Search over pressure for a chosen lattice parameter c of TiAlGeN (P-6m2)

Using rev-vdW-DF2 in VASP, I searched for the pressure at which TiAlGeN (P-6m2) has a lattice parameter c of 15.3808 Å, to within 0.0400 Å. The available runs cover 0, 1.5, 3 and 6 GPa and nothing in between.

The run at 0 GPa comes out at 15.9324 Å. With the value too high, I used what is known from physics: pressure usually shortens the lattice parameters. That pointed me to 1.5 GPa, and the run gave 15.6036 Å. From a straight line through the last two runs I expect the target near 2.5 GPa, so I go to 3 GPa, the closest available. The result is 15.3744 Å. This result meets the target within the tolerance, and three runs were enough.